Our task is to find a crystal. It should have an ionisation energy of 6.602 eV, within 0.100 eV. The candidates are 11 films that contain oxygen, and we calculate them one by one with revPBE in SIESTA. The structures used here were not relaxed with the same method. They were relaxed beforehand with PBEsol.

For each candidate, the band gap has been calculated before. These values are collected below.

| candidate | crystal structure | film | band gap (eV) |
|---|---|---|---|
| Ca2CuO3(010) | Immm | 7.6 Å | 0.576 |
| CdTiO3(10-11) | R-3 | 17.3 Å | 2.889 |
| LuYO3(11-20) | P3m1 | 3.6 Å | 3.196 |
| TiGe2O6(001) | C2 | 17.3 Å | 3.612 |
| HfTiO4(010) | P2_12_12 | 10.2 Å | 2.917 |
| MgGeO3(100) | C2/m | 18.5 Å | 2.998 |
| InCuO2(11-20) | R-3m | 8.3 Å | 0.344 |
| Si5S2O8(10-10) | – | 7 Å, S at the surface | 1.279 |
| Sr2HfSnO6(100) | I4/m | 5.7 Å | 3.126 |
| ZrO2(001) | P2_1/c | 5.2 Å | 3.969 |
| Na2LiN3O6(010) | Imm2 | 5.1 Å | 2.352 |

Earlier work on films that contain oxygen gives us a hint. If the band gap is larger, the ionisation energy is mostly higher as well. We follow this hint when choosing.

We start with CdTiO3(10-11). The calculation gives 5.748 eV. The value lies below the target. The next candidate should have a larger band gap. ZrO2(001) has 3.969 eV, and it gives 6.672 eV. That is a match. The crystal meets the target of 6.602 eV, and the search ends after two runs.